The question here: at what pressure does the band gap of CdPbS2 (P3m1) reach 1.00 eV, within 0.01 eV? We answer it with LDA calculations in Quantum ESPRESSO 7.5. The geometries come from an earlier relaxation with PBE. In this set of calculations, runs are possible at 0, 1.5, 3 and 4.5 GPa and nowhere in between.

Starting at 0 GPa, we obtain 1.07 eV. We started at the edge of the range and landed too high. From here the search can only go one way, so we try 3 GPa. This gives 0.93 eV. A straight line through the last two runs reaches the target at about 1.5 GPa. The nearest available setting is 1.5 GPa, and it gives 1.00 eV. This lands close enough to 1.00 eV, and we stop.